This report follows a search among 8 crystals that contain gallium. The target is a minimum direct gap of 0.30 eV within 0.03 eV, and we calculate each candidate with PBE+D3(BJ) in VASP 6.6.1. The crystal structures come from an earlier relaxation with PBEsol. For every candidate, the mean atomic mass is known in advance. The table lists it.

| candidate | structure | mean atomic mass (u) |
|---|---|---|
| Al2GaP3 | Imm2 | 36 |
| Ga3InP4 | Cm | 56 |
| AlGa4SbAs4 | I-4m2 | 73 |
| AlGaInAs3 | Imm2 | 73 |
| AlGaIn2P4 | Cm | 56 |
| GaAgSe2 | I-42d | 84 |
| AlGa4As4P | I-4m2 | 64 |
| AlGaIn2As4 | I-4 | 78 |

The search relies on earlier results for crystals that contain gallium, in which a higher mean atomic mass mostly comes with a smaller minimum direct gap.

First we calculate AlGa4As4P and obtain 0.98 eV.

We are above the target and move to a higher mean atomic mass: GaAgSe2, at 84 u, yields 0.29 eV.

This crystal is the one the search looks for, so it ends here.